The task is to find a biaxial strain in the (0001) plane for Zr2Hf3C2N3 (R3m). At that biaxial strain in the (0001) plane, the mean nearest-neighbour distance should be 2.290 Å, within 0.002 Å. Calculations with PBE in VASP answer this. The settings at which a calculation may be performed are restricted to -1.6, -0.8, 0, +0.8 and +1.6 %.

The first run is at 0 %. It gives 2.282 Å. So far the result was too low. It is known that stretching a crystal usually moves its atoms apart. That pointed to +1.6 % as the next setting. The run gave 2.300 Å. A linear estimate puts the target near +0.71 %. The nearest setting available is +0.8 %. There the result is 2.291 Å. The target is met within the tolerance. That ends the search after three runs.

The table shows each run in turn. The first row is the first run made.

| strain (%) | mean nearest-neighbour distance (Å) |
|---|---|
| 0 | 2.282 |
| 1.6 | 2.300 |
| 0.8 | 2.291 |